### Selection from crystals that contain sodium by volume per atom

To identify which of 11 crystals that contain sodium reaches a volume per atom of 24.83 Å³ within 0.50 Å³, the volume per atom is calculated candidate by candidate with PBEsol as implemented in VASP.

The mean atomic mass is already known for each candidate and is listed in the following table.

```
candidate                 mean atomic mass (u)
NaH (I4/mmm)                             12.00
Na3TeH (Pm-3m)                           39.52
Na2Au (I4/mcm)                           80.98
Na3AsF6 (Fm-3m)                          25.79
NaMoH6 (Fm-3m)                           15.62
NaLi2 (cubic Laves)                      12.29
Na2AgBr3 (P-3m1)                         65.59
NaInH4 (F-43m)                           23.64
Na2S (antifluorite)                      26.01
NaVS3 (cubic perovskite)                 34.02
NaI (CsCl type)                          74.95
```

The choice of candidates was guided by earlier results for crystals that contain sodium, according to which those with a higher mean atomic mass mostly show a larger volume per atom.

For NaI, the first crystal calculated, the volume per atom comes out as 31.80 Å³. To lower the result, a crystal with a lower mean atomic mass is selected: Na3TeH (39.52 u). Its calculation yields 20.85 Å³. The result lies below the target. Accordingly, Na2AgBr3, whose mean atomic mass of 65.59 u is higher, is calculated next and gives 24.94 Å³. This crystal meets the target within the tolerance and is thus the one being looked for.